### A target Debye temperature among crystals that contain antimony

This search runs through 11 crystals that contain antimony, one calculation at a time, until one has a Debye temperature of 188 K, within 5 K. All calculations use PET-OMat-S in UPET 0.3.1. The starting point is the mean nearest-neighbour distance of each candidate, which earlier calculations have already supplied:

| candidate | mean nearest-neighbour distance (Å) |
|---|---|
| Li6Sb2SeS5 (P1) | 2.4878 |
| AlGa3Sb2P6 (P1) | 2.4274 |
| In6Sb5N (P-4m2) | 2.7272 |
| In4SbAs3 (Pmm2) | 2.7050 |
| Ga3InSb4 (I-42m) | 2.7177 |
| Al2Ga3Sb3AsP (Cm) | 2.5172 |
| Al6Sb4AsP (Pm) | 2.5482 |
| AlIn3SbAsP2 (Pmm2) | 2.5518 |
| LiSbTe2 (Fd-3m) | 3.0523 |
| AlInSbN (R3m) | 2.1722 |
| Al2In4Sb3As3 (P3m1) | 2.6645 |

The choice of candidates is guided by what earlier results show for crystals that contain antimony: a larger mean nearest-neighbour distance usually comes with a lower Debye temperature. We start with Li6Sb2SeS5. Its Debye temperature is 292 K. To bring the value down toward the target, we take In6Sb5N, with a larger mean nearest-neighbour distance of 2.7272 Å. Its result is 190 K. This is close enough to the target of 188 K, so this crystal is the one the search was looking for, found after two runs.